Target maximum lasting d-shell moment among crystals of space group Fd-3m

Which of 8 crystals of space group Fd-3m has a maximum lasting d-shell moment of 0.05 μB, within 0.01 μB? I calculate the maximum lasting d-shell moment with PBEsol+DMFT in w2dynamics, one candidate at a time. Before these calculations, the structures were relaxed with r2SCAN. DMFT describes the paramagnet at 600 K.

The maximum instantaneous d-shell moment of each candidate is known from earlier calculations and is listed below.

| candidate | max. instantaneous moment of a d shell (μB) |
|---|---|
| VW | 1.85 |
| NbW | 1.71 |
| AuPd | 0.64 |
| TiO2 | 1.19 |
| Y2Ru2O7 | 2.08 |
| Nb | 1.77 |
| TiW | 1.63 |
| WMo | 1.73 |

I chose candidates with this in mind: among crystals of space group Fd-3m, earlier results show that the maximum lasting d-shell moment is mostly larger where the maximum instantaneous d-shell moment is larger. Y2Ru2O7 comes first, and its maximum lasting d-shell moment is 1.68 μB. The result is too high. I move to a smaller maximum instantaneous d-shell moment and try AuPd (0.64 μB), which gives 0.04 μB. This crystal meets the target of 0.05 μB, which ends the search.